### Searching among crystals of space group R3m that contain phosphorus for a chosen minimum direct gap

Which of 11 crystals of space group R3m that contain phosphorus has a minimum direct gap of 2.622 eV, to within 0.070 eV? To find out, the minimum direct gap is calculated for one candidate at a time with GLLB-SC in GPAW 26.7.0. The structures used here come from an earlier relaxation with PBE, a different method from the one used for the values. For every candidate, the mean atomic mass is known in advance:

```
candidate  mean atomic mass (u)
AlInAsP                   61.92
Mg2PBr                    39.87
GaInP2                    61.62
GaCuPCl                   49.92
AlInP2                    50.94
Ga2AsP                    61.34
AlBP2                     24.93
K4BeAsP                   38.76
GaInAsP                   72.61
Al2SbP                    51.67
GaAlP2                    39.66
```

Among crystals of space group R3m that contain phosphorus, a higher mean atomic mass has usually gone together with a smaller minimum direct gap. That pattern steers the search.

Beginning with GaInP2, we obtain a minimum direct gap of 1.227 eV.

To bring the value up, the next choice has a lower mean atomic mass: K4BeAsP, at 38.76 u, giving 3.229 eV.

Joining the last two results with a straight line gives a mean atomic mass of about 45.69 u for the target, and among the remaining crystals GaCuPCl (49.92 u) lies nearest. Its result is 2.678 eV.

This crystal is the one the search set out to find.